This section finds the pressure that gives TiSiC2 (P6_3mc) a lattice parameter c of 10.250 Å. The tolerance is 0.010 Å. CHGNet 0.3.0 calculations in the chgnet package are used. Calculations can be done at 0, 4, 8 and 12 GPa only.

We start at 0 GPa. The result is 10.444 Å. The value so far is too high. Since pressure usually shortens the lattice parameters, the next setting is 8 GPa. It gives 10.248 Å.

The target is met within the tolerance, and the search is complete. By interpolation, a value of exactly 10.250 Å corresponds to about 7.92 GPa.